The question was which of 8 films that contain oxygen would reach an ionisation energy of 7.7 eV, to within 0.1 eV. To answer it, the ionisation energy was calculated for one candidate after another with PBEsol, using VASP 6.6.1.

For each candidate, the mean nearest-neighbour distance was known from earlier calculations. The values were as follows.

| candidate | crystal structure | film | mean nearest-neighbour distance (Å) |
|---|---|---|---|
| Zr2Hf3O10(100) | – | 9 Å, Zr at the surface | 2.053 |
| KIO3(11-20) | R3m | 6.2 Å | 2.001 |
| TiO2(001) | P2_1/c | 9.9 Å | 1.838 |
| HfO2(100) | – | 7 Å, O at the surface | 1.998 |
| BaSrHf2O6(100) | I-42m | 8.7 Å | 2.118 |
| BaSrO2(11-20) | P-6m2 | 3.6 Å | 2.403 |
| CdO(100) | P4_2/mnm | 9.2 Å | 2.119 |
| ZrHfO4(100) | P2_1 | 10.1 Å | 2.051 |

The choice was guided by earlier results for films that contain oxygen, in which a larger mean nearest-neighbour distance was mostly found together with a lower ionisation energy. For the first candidate, BaSrHf2O6(100), the ionisation energy was 5.8 eV. This was too low, so a crystal with a smaller mean nearest-neighbour distance was chosen next: HfO2(100), whose mean nearest-neighbour distance was 1.998 Å. It gave 5.8 eV. Since the result was below the target, I moved to a smaller mean nearest-neighbour distance and took TiO2(001) (1.838 Å). This gave 7.7 eV. This identified the crystal that had been sought, so no more candidates were checked.